## Identification of a crystal with a specified minimum direct gap among crystals that contain lead

A minimum direct gap of 2.42 eV, within 0.09 eV, is the target of this search among 9 crystals that contain lead. For each candidate, the minimum direct gap is obtained from a separate PBE calculation in the unnamed code. Below, each candidate is listed with its mean nearest-neighbour distance from earlier calculations.

| candidate | structure | mean nearest-neighbour distance (Å) |
|---|---|---|
| CdPb2Cl6 | I4/mmm | 2.75 |
| GePb4Te2Se3 | Cm | 2.94 |
| Pb3Te2Se | P3m1 | 3.01 |
| MgPbS2 | I4/mcm | 2.66 |
| PbTiO3 | I4/m | 1.93 |
| Pb6Te2SeS3 | P2/m | 3.07 |
| Zn2Pb2Te3Se | R3m | 2.80 |
| MgPbSe2 | P3m1 | 2.69 |
| SrSn2PbO6 | P4/mmm | 2.22 |

In earlier results for crystals that contain lead, the minimum direct gap is mostly smaller when the mean nearest-neighbour distance is larger. The selection of candidates is based on this.

1. For MgPbS2, the first candidate, the calculated minimum direct gap is 0.17 eV.
2. A smaller mean nearest-neighbour distance is sought in the next candidate because the last result lies below the target. This leads to PbTiO3, with 1.93 Å, which gives 2.42 eV.

This is within the tolerance around the target of 2.42 eV, so this crystal is the one sought. The search is ended after two runs.